### Finding the strain along [0001] under uniaxial stress that gives LiTaO3 (R-3c) a chosen volume per atom

For LiTaO3 (R-3c), we search for the strain along [0001] under uniaxial stress that gives a volume per atom of 11.03 Å³ within 0.01 Å³. The calculations use CHGNet 0.3.0 in the chgnet package. The available settings are -2, -1, 0, +1 and +2 %, and no others.

We start at 0 % and obtain 11.01 Å³. The value so far is too low. Since stretching a crystal usually gives it more volume, the next run moves to +2 %, which gives 11.07 Å³. A linear estimate from the last two runs places the target near +0.7 %. We run at +1 %, the closest setting available, and obtain 11.04 Å³. This is close enough to the target of 11.03 Å³, which ends the search after three runs.